**A crystal with a set band gap among crystals of space group C2/m that contain oxygen**

Search over 10 crystals of space group C2/m that contain oxygen. Target band gap: 4.5 eV within 0.2 eV. Each candidate is a separate PBE calculation in the unnamed plane-wave code. For each candidate, the mean nearest-neighbour distance is already known from earlier calculations. The values are:

| candidate | mean nearest-neighbour distance (Å) |
|---|---|
| Hf5As5O2 | 2.41 |
| In2O3 | 2.09 |
| ZrO2 | 2.01 |
| Li2CO3 | 1.55 |
| CdSn2O3 | 2.19 |
| Hf5P5O2 | 2.36 |
| Hf5N5O2 | 2.18 |
| Na3WMo2O6 | 2.17 |
| NaVO2 | 2.13 |
| KHf2TiO6 | 2.07 |

The search relies on earlier results for crystals of space group C2/m that contain oxygen. In these, the band gap is mostly smaller where the mean nearest-neighbour distance is larger. The search starts with NaVO2, which gives 0.0 eV. Too low. So the next pick has a smaller mean nearest-neighbour distance. Li2CO3, with 1.55 Å, gives 4.5 eV. This crystal fits. The search is complete after two runs.